## Finding the pressure that gives ScCu2 (I4/mmm) the wanted lattice parameter c

For ScCu2 (I4/mmm), the pressure is varied until the lattice parameter c is 8.1638 Å within 0.0100 Å. Each run is a PET-OMAD-S calculation in UPET 0.3.1. Runs are possible only at 0, 5, 10 and 15 GPa.

First run at 0 GPa gives 8.2599 Å.

Next run: 5 GPa, chosen because the value is too high and pressure usually shortens the lattice parameters. It gives 8.1632 Å.

The search ends with this run, as the result lies within the tolerance.